# Screening crystals of four elements by transverse speed of sound

Using LDA in the unnamed code, we search 10 crystals of four elements for one with a transverse speed of sound of 3.1 km/s, allowing a deviation of 0.1 km/s. Candidates are calculated one at a time.

From earlier calculations, the candidates have the following values of volume per atom.

```json
[
  {"candidate": "YScAl2O6", "structure": "R3", "volume per atom (Å³)": 10.2},
  {"candidate": "Ga2In2SbP3", "structure": "Cmm2", "volume per atom (Å³)": 24.0},
  {"candidate": "Ca2TiRuO6", "structure": "P4/mmm", "volume per atom (Å³)": 11.0},
  {"candidate": "MgZnIn4O8", "structure": "F-43m", "volume per atom (Å³)": 12.3},
  {"candidate": "GaIn3SbP3", "structure": "R3m", "volume per atom (Å³)": 25.3},
  {"candidate": "Li3PSe3S", "structure": "Cm", "volume per atom (Å³)": 20.6},
  {"candidate": "Sn2Pb2Se3S", "structure": "I4/mmm", "volume per atom (Å³)": 26.0},
  {"candidate": "LaScNb2O8", "structure": "C2", "volume per atom (Å³)": 11.8},
  {"candidate": "CaCoNiSi2", "structure": "I-4m2", "volume per atom (Å³)": 14.2},
  {"candidate": "MnAlNiIr", "structure": "Pmmm", "volume per atom (Å³)": 12.4}
]
```

Earlier results for crystals of four elements show that those with a larger volume per atom mostly have a lower transverse speed of sound. We use this to guide the choice of the next candidate.

1. A first calculation for MnAlNiIr gives 2.7 km/s.
2. That is too low. Moving to a smaller volume per atom, we take YScAl2O6, whose volume per atom is 10.2 Å³. Its result is 4.5 km/s.
3. From a linear estimate, a volume per atom of about 11.9 Å³ should hit the target. Of the remaining crystals, LaScNb2O8 is closest at 11.8 Å³, and its result is 3.2 km/s.

The search ends here, as this crystal matches what we were looking for.